# Setting the net spin moment per atom of Ni3BrCl5 (Cm) through the share of Ni replaced by Co

For Ni3BrCl5 (Cm), we look for the share of Ni replaced by Co giving a net spin moment per atom of 0.89 μB, accepting results within 0.02 μB. The calculations use rev-vdW-DF2 in VASP. The workflow supports runs at the following settings only: 0, 33.3, 66.7 and 100 %.

The search begins with a run at 100 %. The result is 1.00 μB.

The first run used a setting at the end of the available range, and its result was too high. Only settings on one side therefore remain, and the next to try is 33.3 %, which gives 0.78 μB.

A straight line through the last two runs reaches the target at about 67 %. The nearest available setting is 66.7 %, which gives 0.89 μB.

This lies within the tolerance, so the search ends.